One candidate at a time, optB86b-vdW runs in VASP look for a crystal among 14 crystals that contain magnesium with a minimum direct gap of 1.3 eV, within 0.1 eV. The geometries used here were relaxed with r2SCAN beforehand. Already known for all candidates is the mean atomic mass:

```
candidate	structure	mean atomic mass (u)
Mg2Zn2CdTe5	Imm2	93
Mg2SnS3	P-3m1	44
Mg5Te4S	I-4m2	66
Li2MgZrO4	I-4m2	24
MgZn2O3	P3m1	34
MgSn2Pb3Te6	C2/m	137
MgTaNbO6	P-42_1m	44
NaMgAlO3	C2/c	20
MgAl2SnO6	R32	29
Mg2Nb2O7	C2/m	31
Mg4CdSe2S3	R3m	46
NaMgGaO3	C2/c	28
MgB2H8	P4_2nm	5
Mg2GaAgSe4	Pmn2_1	68
```

Earlier results for crystals that contain magnesium show that a higher mean atomic mass mostly goes with a smaller minimum direct gap, which guides the choice.

1. MgSn2Pb3Te6 comes first. Its minimum direct gap is 0.6 eV.
2. The result is too low. Next comes Mg2Zn2CdTe5, whose mean atomic mass is lower (93 u). It gives 1.3 eV.

With this result the search has found its crystal, after two runs.